In this exercise, the number of layers is varied until the band gap of In2SeS (R3m) equals 0.65 eV within 0.05 eV. The values are calculated with LDA using PySCF 2.15.1. The structures on which these results rest had been relaxed with PBE+D3(BJ) beforehand. The search is restricted to the settings at which runs can be performed, namely 1, 2, 3 and 4 layers.

We begin at 2 layers, which yields 0.94 eV. The result lies above the target. To learn in which direction to move, we make a second run at 1 layer and obtain 1.52 eV. Since the last step went the wrong way, we reverse direction and try 3 layers. This gives 0.67 eV. This value is close enough to 0.65 eV, and the search is complete after three runs.